To locate the share of Pt replaced by Pd giving a formation energy of -0.551 eV/atom (within 0.008 eV/atom) for Pt8Si7Ge (Pm), a series of PET-MAD-S 1.6 calculations was run in UPET. The grid of settings comprised 0, 12.5, 62.5, 75 and 100 % only.

The search began at 100 %, where the value was -0.491 eV/atom.

Since the result from the extreme setting used first was too high, all remaining candidates lay on one side of it. The run with 75 % followed and yielded -0.550 eV/atom.

With this result inside the tolerance, the search ended.